Matching a prescribed density within a set of crystals that contain tungsten

The question here is which of 15 crystals that contain tungsten has a density of 9.730 g/cm³, within 0.400 g/cm³. The density is calculated for one candidate at a time with PBE in the unnamed code.

Each candidate's mean atomic mass is known in advance, as the following table shows.

```
candidate    structure  mean atomic mass (u)
AuW2N3            Immm                101.11
TiW2N3           P-3m1                 76.26
SrWN2             R-3m                 74.87
MnWB4           P6/mmm                 47.00
W3Si            I4/mmm                144.90
PdW2Si5           Cmmm                 76.82
Ti5WN6           P-3m1                 42.27
W3Mo            P4/mmm                161.87
Al3WB2            P3m1                 47.73
ZrWSe3           P-3m1                102.40
WSe2             F-43m                113.93
WC3         Cu3Au type                 54.97
Al3WB2              Cm                 47.73
WH3Cl4             R3m                 41.08
WF         zinc blende                101.42
```

For crystals that contain tungsten, earlier results indicate that a higher mean atomic mass usually comes with a higher density. The search uses this as a guide.

For TiW2N3, the first candidate, the density comes out as 12.645 g/cm³. With the value too high, MnWB4 follows, having a lower mean atomic mass of 47.00 u. It gives 9.465 g/cm³. Here the tolerance is met, and this crystal is the one that was looked for.